### Finding the pressure that gives V2Se2S (P-3m1) the wanted lattice parameter a

We want the pressure at which V2Se2S (P-3m1) has a lattice parameter a of 3.5504 Å, within 0.0100 Å. The calculations for this are done with PBE+D3(BJ) in VASP 6.6.1. We can only run the calculations at the following settings: 0, 0.5, 1 and 2 GPa. Values in between are not available.

The first run, at 0 GPa, gives 3.6864 Å.

The value so far is too high. Since pressure usually shortens the lattice parameters, the next run uses 1 GPa, and it gives 3.5483 Å. This result is within the tolerance, and we are done after two runs.